Screening crystals that contain germanium for a chosen volume per atom

Target: a volume per atom of 33.753 Å³, with a tolerance of 0.800 Å³, from a pool of 12 crystals that contain germanium. We calculate candidates one by one with PBE in VASP. Here is the mean atomic mass of every candidate, which we know beforehand.

```
candidate       structure  mean atomic mass (u)
ZnCu2GeSe4          I-42m                    73
Zr2Fe4Ge5            Ibam                    70
Mn3Co4Ge6            Cmm2                    64
Pt7IrSi6Ge2            Pm                   117
Nd2MnGe2P            Pnnm                    87
GeSn8C               Imm2                   103
Ge2Sb2Se2S3            Cm                    71
Tl2CdGeTe4          I-42m                   138
Sr2NiSiGe2           Fddd                    68
YTaGe2O8            I-4m2                    45
CaGePb       half-Heusler                   107
Si2GeC3            P6_3mc                    27
```

In earlier results for crystals that contain germanium, the volume per atom was mostly larger where the mean atomic mass was higher. This tells us which candidate to try next.

The first calculation, for GeSn8C, gives a volume per atom of 30.679 Å³. Too low. We move to a higher mean atomic mass and take CaGePb, with 107 u, which gives 31.013 Å³. That is too low, so the next pick has a higher mean atomic mass: Pt7IrSi6Ge2, at 117 u. It gives 15.595 Å³. Pt7IrSi6Ge2 went the wrong way despite its mean atomic mass. So mean atomic mass alone does not decide it, and the search goes on. Since that is too low, we choose Tl2CdGeTe4, with a higher mean atomic mass of 138 u, and obtain 33.489 Å³. This is the crystal we were after, found after four runs.